# Locating a prescribed ionisation energy within films with (11-20) faces

The aim is to find, among 13 films with (11-20) faces, one with an ionisation energy of 5.3 eV, within 0.1 eV. Candidates are calculated one after the other with HSE06+D3(BJ) in VASP 6.6.1. Structural relaxation was done in advance, with r2SCAN.

Known values of the band gap, from previous calculations, for all candidates:

| candidate | crystal structure | film | band gap (eV) |
|---|---|---|---|
| InGaZnO4(11-20) | R3m | 8.2 Å | 3.0 |
| In2SbP(11-20) | P3m1 | 4.4 Å | 2.3 |
| ZnCdO2(11-20) | P3m1 | 10.1 Å | 2.0 |
| ZnHgTeS(11-20) | P3m1 | 6.5 Å | 2.3 |
| BaAgAs(11-20) | P6_3/mmc | 11.4 Å | 0.6 |
| In3P2N(11-20) | P3m1 | 5.9 Å | 1.3 |
| ZnSe(11-20) | wurtzite | 8.1 Å | 3.2 |
| Ga2InSbAs2(11-20) | P3m1 | 6.4 Å | 0.9 |
| Al2GaIn2P5(11-20) | R3m | 8.0 Å | 2.1 |
| Ga3In2As4P(11-20) | R3m | 4.1 Å | 2.3 |
| CdHgSeS(11-20) | R3m | 8.6 Å | 1.9 |
| ZnHgTeSe(11-20) | P3m1 | 6.5 Å | 2.1 |
| Cd2PCl(11-20) | R3m | 10.8 Å | 1.6 |

For films with (11-20) faces, earlier results link a larger band gap to a higher ionisation energy in most cases. Candidates are chosen with this in mind.

The first candidate is ZnHgTeS(11-20). Its ionisation energy comes out as 6.2 eV. Since the value is above the target, the search moves to a smaller band gap. Cd2PCl(11-20), at 1.6 eV, yields 5.3 eV. The crystal meets the criterion, so no further candidate is needed. Total: two runs.